The question is which number of layers brings the minimum direct gap of HfS2 (CdI2 type) to 1.750 eV, within 0.008 eV. It is answered with LDA in PySCF 2.15.1. The crystal structures were relaxed with PBE+D3(BJ) before these calculations. The data set covers 1, 2, 3 and 5 layers and no other settings.

Run 1 is at 5 layers. The result is 1.679 eV.

At the end setting of the first run, the value was too low. So the search can only move one way. 3 layers comes next, with a result of 1.752 eV.

The target is met within the tolerance. The search ends after two runs.